The task is to identify which of 10 crystals that contain tantalum reaches a formation energy of -0.7550 eV/atom within 0.1000 eV/atom. Calculations with MACE-MPA-0 in MACE treat one candidate at a time.

The following table reports the mean nearest-neighbour distance of each candidate from earlier calculations.

\begin{tabular}{lr}
\hline
candidate & mean nearest-neighbour distance (Å) \\
\hline
ZrTaSi2 (R-3m) & 2.5948 \\
SrCaTaGaO6 (I-4) & 2.1060 \\
LuYTa2O8 (C2) & 1.9739 \\
TaWSi (Ima2) & 2.5431 \\
Ca2LaTaO6 (I4/m) & 2.1394 \\
TaV2N3 (P-6m2) & 2.1124 \\
Ta2Co9Mo (R3m) & 2.4942 \\
Ba3SrTaNbSe9 (P3m1) & 2.7291 \\
ZrTa3C4 (Pm-3m) & 2.2623 \\
TaNbO5 (P-1) & 1.8930 \\
\hline
\end{tabular}

Within crystals that contain tantalum, earlier results link a larger mean nearest-neighbour distance to a higher formation energy in most cases. The candidates are chosen accordingly. The calculation for SrCaTaGaO6, taken first, yields -2.9073 eV/atom. To raise the value, the next candidate is ZrTaSi2, with a larger mean nearest-neighbour distance of 2.5948 Å. Its result is -0.4399 eV/atom. From a linear estimate, the target corresponds to a mean nearest-neighbour distance of about 2.5324 Å. The search continues with TaWSi, whose mean nearest-neighbour distance of 2.5431 Å is nearest, and obtains -0.3801 eV/atom. The result for TaWSi moved away from the target, against the rule of thumb, so the mean nearest-neighbour distance does not account for everything. The search continues. Because the result is too high, Ta2Co9Mo is calculated next. Its mean nearest-neighbour distance of 2.4942 Å is smaller, and it yields -0.1585 eV/atom. The calculation for Ta2Co9Mo did not bring the result closer to the target, which shows that factors other than the mean nearest-neighbour distance play a part. The search goes on. Because the result is too high, ZrTa3C4 is calculated next. Its mean nearest-neighbour distance of 2.2623 Å is smaller, and it yields -0.7274 eV/atom. The crystal therefore meets the requirement, and no further candidate is examined.